Finding the biaxial strain in the (0001) plane that gives La2Te2S (R-3m) the wanted effective electron mass

At which biaxial strain in the (0001) plane does the effective electron mass of La2Te2S (R-3m) reach 0.59 mₑ, within 0.01 mₑ? We answer this with rev-vdW-DF2 calculations in VASP. We pick the answer from -3, -1.5, 0, +1.5 and +3 %, because those are the only settings we can run.

The first run, at 0 %, gives 0.51 mₑ. This is too low, and one run does not show which way to go, so we try -3 % next. It gives 0.40 mₑ.

A straight line through the last two points meets the target at roughly +2.2 %. At +1.5 %, the nearest setting, we get 0.59 mₑ. That is close enough to the target of 0.59 mₑ, and the search ends.